Using PBEsol in VASP 6.6.1, we vary the strain along [010] under uniaxial stress for ZrTiSn2O6 (Pmm2) until its mean nearest-neighbour distance comes to 1.9934 Å, within 0.0008 Å. Keep in mind that runs can be done only at -3, -1.5, 0, +1.5 and +3 %.

The search begins with a run at 0 %, which gives 1.9978 Å. Our value is too high. It is known that stretching a crystal usually moves its atoms apart. Following that, we try -1.5 % and obtain 1.9938 Å. The result lies within the tolerance, and the search is done after two runs.